Question: which of the 11 crystals of space group P-3m1 has a basal-plane Drude plasma energy of 8.71 eV, within 0.09 eV? The basal-plane Drude plasma energy is calculated with PBEsol in VASP, one candidate at a time. Earlier calculations give the following values of Fermi velocity for the candidates.

\begin{tabular}{lr}
\hline
candidate & mean Fermi velocity (×10⁵ m/s) \\
\hline
CoPd & 3.9 \\
RhRu & 4.6 \\
In3Ag & 10.4 \\
NiRh2 & 3.4 \\
NiPdSn2 & 7.5 \\
NiPt & 2.3 \\
PdPtSn2 & 9.0 \\
NiRu2 & 3.6 \\
Ag2AuSb & 9.9 \\
KTiS2 & 2.9 \\
AgSn3 & 9.3 \\
\hline
\end{tabular}

In earlier results for crystals of space group P-3m1, the basal-plane Drude plasma energy is mostly higher where the Fermi velocity is higher. This is used to select among the candidates. First, PdPtSn2. Result: 7.93 eV. The result falls short of the target. Next: In3Ag, whose Fermi velocity is higher (10.4 ×10⁵ m/s). Result: 8.89 eV. The linear estimate for the Fermi velocity is about 10.1 ×10⁵ m/s, and of the remaining candidates Ag2AuSb comes nearest, with 9.9 ×10⁵ m/s. It gives 8.16 eV. Result: no crystal found. From the results so far and the rule that guided the search, the wanted crystal should have a Fermi velocity between 9.9 ×10⁵ m/s and 10.4 ×10⁵ m/s. No untried candidate lies in this interval. Closest result: In3Ag, with 8.89 eV.